For Sr2HfSnO6 (P4/mmm), the pressure giving a band gap of 2.59 eV within 0.02 eV is located by calculations with revPBE in FLEUR. Prior to these calculations, the structures were relaxed with PBE. Calculations are available only at the following settings: 0, 1.5, 3 and 4.5 GPa.

Starting at 0 GPa, the calculation returns 2.49 eV. The first run used the extreme setting at one end of the available range, and its value was already too low. Only settings on one side of it could therefore raise the value, and the next run used 3 GPa, which gave 2.71 eV.

From a straight line through the two latest runs, the target lies at about 1.4 GPa. The nearest setting available is 1.5 GPa. It gives 2.60 eV. The result agrees with the target of 2.59 eV within the tolerance, so no further runs were made.